At which biaxial strain in the (001) plane does the volume per atom of SiGe (Pmm2) reach 20.595 Å³, within 0.050 Å³? Calculations with LDA in GPAW 26.7.0 answer this. Only the settings -1.5, 0, +1.5 and +3 % are available for a run, and the search stays within them.

Starting at 0 %, we find 20.940 Å³. So far the value is too high. We know that stretching a crystal usually gives it more volume. This points to -1.5 % as the next setting, and it yields 20.561 Å³. The search ends here, since the result matches 20.595 Å³ within the tolerance.